# The biaxial strain in the (100) plane that gives ZrTi3O8 (Cm) a chosen band gap

We seek the biaxial strain in the (100) plane for which the band gap of ZrTi3O8 (Cm) equals 2.84 eV within 0.01 eV. The calculations are done with LDA using CP2K. Only the settings 0, +0.8, +1.6 and +2.4 % were available for the runs.

At +0.8 %, the calculation yields 2.81 eV. This undershoots the target. To learn which way to move, we try +2.4 %. The result is 2.73 eV.

A straight line through the last two runs reaches the target at about +0.20 %. The nearest available setting is 0 %. It gives 2.84 eV. This value meets the target of 2.84 eV within the tolerance. The search is complete.

Each run mentioned so far appears in the table below. Rows follow the order in which the runs were made.

| strain (%) | band gap (eV) |
|---|---|
| 0.8 | 2.81 |
| 2.4 | 2.73 |
| 0 | 2.84 |